Mean nearest-neighbour distance of NiO (R-3m) as a function of strain along [1-100] under uniaxial stress

The search determines the strain along [1-100] under uniaxial stress at which the mean nearest-neighbour distance of NiO (R-3m) reaches 2.078 Å to within 0.001 Å, using HSE06 calculations in the unnamed plane-wave code. Values exist only at -3, -2, -1 and 0 %, with no intermediate settings.

At 0 % the result is 2.088 Å. With the current value too high, the search moves to -1 %, because stretching a crystal usually moves its atoms apart. This setting gives 2.078 Å. The result matches the target of 2.078 Å within the tolerance, so the search ends after two runs.